Which pressure gives Sr2HfSnO6 (P4/mmm) the lattice parameter a we want?

I want the lattice parameter a of Sr2HfSnO6 (P4/mmm) to come to 4.125 Å, within 0.003 Å, and I search for the pressure that achieves this with PBE calculations in CP2K. I can only run the calculations at 0, 2, 4 and 6 GPa, so the answer must be picked from these settings.

Starting at 0 GPa, I obtain 4.141 Å.

The current result is too high. I use the fact that pressure usually shortens the lattice parameters to choose the side, and run 2 GPa. The result is 4.123 Å.

This meets the target of 4.125 Å within the tolerance, and the search stops.

If I interpolate between the runs, I expect exactly 4.125 Å at about 1.78 GPa.